Finding a crystal with a target band gap among films with (100) faces that contain chlorine

Using VASP with PBEsol, we calculate the band gap of 11 films with (100) faces that contain chlorine one by one until one comes to 0.878 eV, within 0.200 eV. The table lists the mean nearest-neighbour distance for each candidate, taken from earlier calculations.

| candidate | crystal structure | film | mean nearest-neighbour distance (Å) |
|---|---|---|---|
| Cs2SnBrCl5(100) | I4mm | 11.1 Å | 2.71 |
| Al2Ga2P3Cl3(100) | C2 | 5.1 Å | 2.35 |
| Na2MgCl4(100) | Pbam | 13.7 Å | 2.55 |
| ZnCl2(100) | Pna2_1 | 6.4 Å | 2.24 |
| Cu2NCl(100) | C2 | 7.1 Å | 1.88 |
| Al2Ga2P2NCl3(100) | – | 10 Å, N at the surface | 2.06 |
| Cu2AgCl3(100) | I-4m2 | 7.5 Å | 2.28 |
| K2MgCl4(100) | I4/mmm | 7.4 Å | 2.63 |
| BaLa2Cl8(100) | C2/m | 12.6 Å | 2.85 |
| Al2Sn2BrN4Cl(100) | – | 7 Å, Cl at the surface | 1.99 |
| PbClF(100) | P4/nmm | 4.1 Å | 2.48 |

Earlier results for films with (100) faces that contain chlorine show that those with a larger mean nearest-neighbour distance mostly have a larger band gap. This guides the choice of candidates.

First, Al2Ga2P3Cl3(100): the result is 1.240 eV.

This is too high, so the next candidate has a smaller mean nearest-neighbour distance: Cu2AgCl3(100), with 2.28 Å. It gives 0.883 eV.

The result is close enough to 0.878 eV, and this crystal completes the search.